# In-plane stress of CoRu5 (P-3m1) as a function of biaxial strain in the (0001) plane

This section describes a search for the biaxial strain in the (0001) plane that brings the in-plane stress of CoRu5 (P-3m1) to -10.49 GPa, within a tolerance of 2.00 GPa. All runs used MACE-MPA-0 in MACE 0.3.16. Only the settings -3, -1.5, +1.5 and +3 % are accessible in these calculations.

A first run at +1.5 % gives 9.40 GPa. At this point the value is too high. It is known that more stretching needs more tensile stress. Following this, we chose -1.5 %, which gives -11.23 GPa. That result lies within the tolerance, so the search stops after two runs.